**Crystals of space group Cm that contain nitrogen: search for a given band gap**

Goal: find among 9 crystals of space group Cm that contain nitrogen a crystal whose band gap is 1.580 eV, within 0.100 eV. Each candidate was calculated separately with SCAN in VASP. All calculations started from structures that had been relaxed with PBEsol.

Each candidate's mean atomic mass was available before the search:

```
candidate	mean atomic mass (u)
SiGeN2O	28.95
In4Br3N3	74.10
YAlGaN3	37.94
Al2GaInN4	36.82
Sc2Al3GaN6	27.05
Hf2Nb3CN4	70.37
ScAl2In3N6	43.95
In4Br2N3Cl	69.66
GaIn3N4	58.78
```

Earlier results for crystals of space group Cm that contain nitrogen showed that those with a higher mean atomic mass mostly have a smaller band gap. This guided the choice of candidates.

The search began with GaIn3N4. Its band gap was 0.272 eV. The result fell short of the target, so we went to ScAl2In3N6, whose mean atomic mass of 43.95 u is lower. It gave 1.566 eV. That matched the target of 1.580 eV, and no further crystals were checked.